MgZn2CdS4 (I-42m): the biaxial strain in the (001) plane required for a prescribed minimum direct gap

The aim was to find the biaxial strain in the (001) plane that brings the minimum direct gap of MgZn2CdS4 (I-42m) to 3.71 eV, within a tolerance of 0.01 eV, on the basis of TASK calculations carried out in GPAW 26.7.0. The crystal structures used in these calculations had previously been relaxed at the HSE06 level. Runs can be carried out only at 0, +0.75, +1.5 and +2.25 %, with no intermediate settings.

The search starts at 0 % with a result of 3.75 eV. With the first run placed at one end of the range of settings and its result too high, all remaining candidates lie on a single side. Among them, +1.5 % comes next, and it gives 3.66 eV.

According to a linear estimate from the last two runs, the target is reached at about +0.67 %. At +0.75 %, the closest available setting, we find 3.71 eV. Since this is within the tolerance, the search is complete after three runs.